# Search among crystals that contain germanium for a target band gap

Runs with LDA in SIESTA 5.4.2 are used to find a crystal with a band gap of 0.96 eV, within 0.04 eV. There are 10 crystals that contain germanium to choose from, and they are calculated one at a time. The crystal structures had been relaxed with r2SCAN before these calculations. Each candidate appears below with its known mean atomic mass.

| candidate | mean atomic mass (u) |
|---|---|
| MgHgGePbAs4 (I-4) | 100.55 |
| ZrHfTi2Si6Ge2 (C2) | 56.60 |
| GeSnSeS (R3m) | 75.59 |
| Si5Ge6Pb (P3m1) | 65.28 |
| Ti3GeO8 (P312) | 28.69 |
| Ge2SnTe2Se (Cm) | 99.69 |
| ZrGeO4 (P-4m2) | 37.98 |
| VWSi2Ge2 (Amm2) | 72.70 |
| HfSiGeSnO8 (I-4m2) | 43.83 |
| Ge5Sn3 (R3) | 89.91 |

The choice of candidates is guided by earlier results. For crystals that contain germanium, those with a higher mean atomic mass mostly have a smaller band gap.

A first calculation for MgHgGePbAs4 yields a band gap of 0.00 eV.

The value is below the target. The next candidate should have a lower mean atomic mass. GeSnSeS has 75.59 u, and it gives 0.33 eV.

The result is too low. So the search turns to a lower mean atomic mass. The choice is ZrHfTi2Si6Ge2, at 56.60 u. Its result is 0.00 eV.

For ZrHfTi2Si6Ge2, the value went the wrong way. The mean atomic mass alone does not decide the outcome. The search continues. To bring the result up, a candidate with a lower mean atomic mass is needed. The next calculation is for ZrGeO4, with a mean atomic mass of 37.98 u, and gives 0.96 eV.

This is within the tolerance. This crystal is the one sought.